## Selecting from gallium-doped crystals that contain nitrogen by change in volume per atom

Using PBE in VASP 6.6.1, the change in volume per atom is calculated for candidates from 13 gallium-doped crystals that contain nitrogen in turn until one lies within 0.09 % of -0.73 %. The table lists the distance to the site's neighbours of each candidate, taken from earlier calculations.

| candidate | crystal structure | defect | mean distance to neighbours (Å) |
|---|---|---|---|
| Sc2AlInN4 | C2/m | Ga-doped, cell of 32 atoms | 2.2161 |
| Al2PN | R3m | Ga-doped, cell of 28 atoms | 2.0147 |
| Ge3N4 | P6_3/m | Ga-doped, cell of 28 atoms | 1.9087 |
| MgHfN2 | I-42d | Ga-doped, cell of 32 atoms | 2.0025 |
| ZnSiN2 | R3m | Ga-doped, cell of 28 atoms | 1.9417 |
| ScN | rock salt | Ga-doped, cell of 32 atoms | 2.2464 |
| Si2Ge3SnN8 | Pm | Ga-doped, cell of 28 atoms | 1.8908 |
| In2PN | P3m1 | Ga-doped, cell of 36 atoms | 2.2056 |
| YSc2InN4 | I4/mmm | Ga-doped, cell of 32 atoms | 2.3400 |
| YAl3N4 | C2/m | Ga-doped, cell of 32 atoms | 2.1906 |
| Ti4Al2CN | P-3m1 | Ga-doped, cell of 32 atoms | 2.9426 |
| YScInN3 | Imm2 | Ga-doped, cell of 30 atoms | 2.3507 |
| Si3Ge2SnN8 | C2 | Ga-doped, cell of 28 atoms | 1.9284 |

The candidates are gallium-doped crystals that contain nitrogen. For such gallium-doped crystals that contain nitrogen, earlier results link a larger distance to the site's neighbours with a smaller change in volume per atom in most cases. The choice relies on this link. The first calculation, for Ga-doped YScInN3, yields a change in volume per atom of -0.96 %. Below target. Next is Ga-doped ScN, chosen for its smaller distance to the site's neighbours (2.2464 Å), with the result -0.72 %. The value falls inside the tolerance. This is the crystal the search was for.